Target: an effective electron mass of 0.23 mₑ, within 0.02 mₑ, among 12 crystals of four elements. Method: PBE+D3(BJ) in SIESTA, one candidate per run. Before the search starts, the band gap of the candidates is already available from earlier calculations. The values are collected here.

| candidate | structure | band gap (eV) |
|---|---|---|
| Cd6Te4SeS | C222 | 0.667 |
| Cd2SiGeO6 | R3 | 1.897 |
| Al2GaInO6 | R3 | 2.985 |
| MgZn2SnO4 | C2/m | 1.071 |
| AlGa9In2Se12 | P31m | 0.895 |
| MgZn2CdTe4 | Cm | 1.446 |
| Cs2InAgCl6 | Fm-3m | 0.981 |
| KAgSnF6 | F-43m | 1.531 |
| Ba2NaLiSb2 | P-62m | 0.736 |
| Ga4TeSe2S | P3m1 | 0.396 |
| AlAgSi2N4 | I-4 | 1.911 |
| Ba2NaLiP2 | P-62m | 0.782 |

The choice of candidates is guided by a trend seen in earlier results for crystals of four elements: where the band gap is larger, the effective electron mass is mostly larger as well.

The first run is for Al2GaInO6 and gives 0.28 mₑ. The value is too high, so the search turns to a smaller band gap: AlAgSi2N4, at 1.911 eV, gives 0.33 mₑ. The result for AlAgSi2N4 moved away from the target, against the rule of thumb, so the band gap is not all that counts. The search continues. Because the last result exceeds the target, KAgSnF6 is taken next for its smaller band gap of 1.531 eV. Its result is 0.52 mₑ. KAgSnF6 takes the value further from the target, not closer, which shows that the band gap is only part of the picture. The search carries on. Since the value is too high, the next crystal should have a smaller band gap. The choice is Ga4TeSe2S, at 0.396 eV, and it yields 0.10 mₑ. The straight line through the two latest results reaches the target at a band gap near 0.747 eV, so Ba2NaLiSb2, at 0.736 eV the nearest remaining choice, is calculated next. It gives 0.24 mₑ. This value satisfies the tolerance, and the search among the crystals stops with this one.